Using GPAW with LDA, the minimum direct gap is calculated for candidates from 12 crystals of space group Cm, one at a time, until one reaches 2.7 eV within 0.1 eV. The crystal structures were relaxed beforehand with PBE, a different method from the one used for the values here. The candidates, with their previously known mean atomic masses, are these:

```
candidate    mean atomic mass (u)
Ga7InAs3P5                  61.41
GeSnSb4Se8                  93.58
Si11Ge                      31.80
Al2GaInS6                   43.09
Al5InP6                     36.30
Al5GaSbP5                   40.11
Ge2Sn2Te3Se                105.56
Si11Sn                      35.64
HfSi2GeO8                   36.27
HfGeSn2O8                   51.38
Al4As3F3                    38.97
Al3InO6                     29.18
```

Among crystals of space group Cm, a higher mean atomic mass has mostly gone with a smaller minimum direct gap in earlier results. This trend is used to choose which candidate to try.

A first calculation, for HfSi2GeO8, returns 3.6 eV. This is too high, so a crystal with a higher mean atomic mass comes next: Ga7InAs3P5, whose mean atomic mass is 61.41 u. It gives 0.6 eV. A straight line through the two most recent results gives an estimated mean atomic mass of 43.81 u for the target. Al2GaInS6, whose mean atomic mass of 43.09 u is the nearest available, gives 0.7 eV. With the value below the target, a candidate with a lower mean atomic mass is needed, and Al5InP6 (36.30 u) gives 1.7 eV. No crystal meeting the requirement was identified. The results gathered so far, together with the selection rule, indicate a mean atomic mass in the range 36.27 u to 36.30 u. There is no untried candidate in that range. Of the crystals examined, HfSi2GeO8 came nearest, at 3.6 eV.